For SrTi2PbO6 (Fm-3m), I searched for the biaxial strain in the (001) plane that brings the density to 6.72 g/cm³ ± 0.02 g/cm³. All runs used PBEsol in GPAW 26.7.0. Only the settings -1, 0, +1 and +2 % are open to me for calculations.

I began with a run at 0 %, which gave 6.75 g/cm³.

The value so far is too high. Since stretching a crystal usually lowers its density, I moved to +1 %, which gave 6.66 g/cm³.

This search stops without a setting that meets the tolerance. The target of 6.72 g/cm³ falls between the results of the adjacent settings 0 % and +1 %, and neither is close enough. The best available is 0 %, which gave 6.75 g/cm³. A linear estimate between them places the target at about +0.3 %.